Search over pressure for Ti3Nb3C4 (P-3m1): the mean nearest-neighbour distance should come to 2.1323 Å within 0.0010 Å. Calculations: MACE-MPA-0, MACE 0.3.16. Runs are limited to 0, 2.5, 5 and 10 GPa.

Starting at 0 GPa, the result is 2.1379 Å.

The value so far is too high. Since pressure usually brings the atoms closer together, the next setting is 5 GPa, which gives 2.1265 Å.

On a straight line through the last two runs, the target falls at about 2.5 GPa. The run at 2.5 GPa, closest to that, gives 2.1320 Å.

This meets the target within the tolerance, and no further runs are needed.